To find the pressure that brings the volume per atom of CoSi2 (fluorite) to 11.955 Å³ within 0.030 Å³, a series of LDA calculations was run in SIESTA. Calculations are, however, available only at 0, 3, 6 and 12 GPa, so the answer must be drawn from these settings alone.

At 0 GPa, the calculation yields 12.314 Å³. It is known that pressure lowers the volume per atom. As the result obtained so far is too high, the search moves accordingly to 3 GPa, where the value is 12.139 Å³. Taking the last two results to lie on a straight line gives an estimate of about 6.2 GPa, and the run is made at the nearest available setting, 6 GPa. It gives 11.971 Å³. This agrees with the target of 11.955 Å³ to within the tolerance, and the search ends after three runs.

The table that follows sets out all of these runs in the sequence in which they were performed.

| pressure (GPa) | volume per atom (Å³) |
|---|---|
| 0 | 12.314 |
| 3 | 12.139 |
| 6 | 11.971 |